This search covers 10 crystals of four elements. The target is a mean nearest-neighbour distance of 2.4517 Å, with a tolerance of 0.0100 Å, and I calculate the candidates singly with PBE+D3(BJ) in GPAW.

The mean atomic mass of each candidate is already known and is listed below.

| candidate | mean atomic mass (u) |
|---|---|
| PtReSe2S2 (P3m1) | 100.6 |
| TiPtTe2Se2 (P3m1) | 109.3 |
| W3SnTe4S4 (P3m1) | 109.1 |
| TaReW2Se8 (P-6m2) | 113.9 |
| VW2MoSe8 (P3m1) | 95.5 |
| WMo3Se2S6 (Pmm2) | 68.5 |
| TiW3Te4Se4 (Pmm2) | 118.8 |
| VTlP2Br2 (P-6m2) | 79.5 |
| WMoN2Cl2 (P-6m2) | 63.1 |
| In3Sb3Te8Se (Cm) | 120.6 |

Earlier results for crystals of four elements indicate that the mean nearest-neighbour distance tends to be larger when the mean atomic mass is higher, so I chose candidates with this in mind.

1. Starting with TiW3Te4Se4, I get 2.5972 Å for the mean nearest-neighbour distance.
2. Above target, so the next candidate is PtReSe2S2, with a lower mean atomic mass of 100.6 u. It gives 2.4515 Å.

This is the crystal I was looking for, so the search ends after two runs.